We search 9 crystals of space group P4/nmm for a density of 7.16 g/cm³, within 0.20 g/cm³, calculating one candidate at a time with WC in SIESTA 5.4.2.

The table below gives the known mean atomic mass of every candidate.

| candidate | mean atomic mass (u) |
|---|---|
| NaAlGe | 40.9 |
| TaPO5 | 41.7 |
| NaInSi | 55.3 |
| Ta2CN | 97.0 |
| CsRbSCl6 | 51.5 |
| KAlGe | 46.2 |
| LiAlGe | 35.5 |
| NaAgSe | 69.9 |
| LaZn2InAs | 91.9 |

The choice is guided by earlier results for crystals of space group P4/nmm, in which a higher mean atomic mass mostly coincides with a higher density.

We start with NaAgSe, which gives 5.45 g/cm³.

This lies below the target. With its higher mean atomic mass of 91.9 u, LaZn2InAs is calculated next and gives 7.11 g/cm³.

LaZn2InAs meets the target with 7.11 g/cm³, after two runs.